Which of 11 films that contain tin has an electron affinity of 2.44 eV, to within 0.10 eV? To answer this, candidates are calculated one after another with PBEsol in CP2K 2026.2. The geometries were taken from an earlier relaxation with PBE.

For each candidate, the band gap is available from earlier calculations. The values are as follows.

```
candidate        crystal structure             film  band gap (eV)
Ge3Sn(11-20)                   R3m  4.2 Å, H-capped          1.515
HfSnO4(010)                   Cmmm           13.8 Å          1.427
ZnSnO3(0001)                   R-3            9.5 Å          1.822
Si4GeSn(100)                  Imm2  4.0 Å, H-capped          1.463
SnSe(001)                rock salt            6.0 Å          0.665
CdSnO3(001)                   C2/m            7.2 Å          1.172
Si2Ge3Sn(11-20)               P3m1  4.1 Å, H-capped          1.943
MgSn2O3(010)                P2_1/m            4.0 Å          2.352
SnSiO4(010)                   Cmmm           13.0 Å          1.388
Sr2TiSnO6(100)                I4/m            8.5 Å          2.314
SrSnSe2(11-20)                R-3m            4.4 Å          2.020
```

The choice of candidates is guided by earlier results for films that contain tin, in which a larger band gap mostly accompanies a smaller electron affinity. The first calculation, for Ge3Sn(11-20), gives 3.40 eV. Since the result is too high, the search moves to a larger band gap. The candidate ZnSnO3(0001), whose band gap is 1.822 eV, gives 5.23 eV. With ZnSnO3(0001), the result moves in the opposite direction to that suggested by the rule of thumb. The band gap is clearly not all that counts, and the search continues with the remaining candidates. As the result exceeds the target, the next candidate should have a larger band gap. MgSn2O3(010), at 2.352 eV, is chosen and yields 2.45 eV. This result matches the target within the tolerance, so the crystal is the one being looked for. The search required three runs.